## Finding the pressure at which ZrNb3N4 (R-3m) reaches a target mean nearest-neighbour distance

Target: a mean nearest-neighbour distance of 2.2108 Å for ZrNb3N4 (R-3m), within 0.0007 Å. Setting to vary: pressure. Each value is calculated with PBE in VASP. The available settings are 0, 2, 4 and 6 GPa. No other values can be run.

We start at 0 GPa. The result is 2.2212 Å. The value so far is too high. Since pressure usually brings the atoms closer together, the next setting is 2 GPa. It gives 2.2162 Å. Draw a straight line through the last two points. It hits the target near 4.2 GPa. The next run is at 4 GPa and gives 2.2113 Å. The tolerance is met, and no further run is needed.